Which of 9 films with (010) faces that contain selenium has an electron affinity of 3.962 eV, within 0.030 eV? Runs with PBE in GPAW 26.7.0 test one candidate at a time. Before these calculations, the structures had been relaxed with PBEsol.

Known values of band gap from earlier calculations are given in the table for each candidate.

```
candidate       crystal structure                     film  band gap (eV)
V2SeO4(010)                     –  12 Å, Se at the surface           0.75
ZnCd2SeS2(010)               Imm2                   18.2 Å           1.40
Hg2SeS(010)                    Cm                    4.3 Å           1.63
BiSbSe3(010)                   Cc                    7.5 Å           1.01
PdPtSe4(010)               P2_1/c                   11.8 Å           0.17
Sb2Te2Se(010)                C2/m                    4.2 Å           1.26
Sb4Te5Se(010)                C2/m                    8.5 Å           0.62
Ru2Te3Se(010)                   –  13 Å, Se at the surface           0.25
MgCdSe2(010)               Pmn2_1                    8.5 Å           2.16
```

For films with (010) faces that contain selenium, earlier results link band gap and electron affinity. A larger band gap mostly comes with a smaller electron affinity. The choice below follows this.

First candidate: Ru2Te3Se(010). Its electron affinity comes out at 4.577 eV. This is too high. The next choice is V2SeO4(010), whose band gap is larger, at 0.75 eV. It gives 5.254 eV. V2SeO4(010) moved the value away from the target, against the rule of thumb. The band gap alone does not decide the result. The search continues. Since the value exceeded the target, MgCdSe2(010), with a larger band gap of 2.16 eV, was calculated next, yielding 3.962 eV. This crystal meets the target. The search is complete.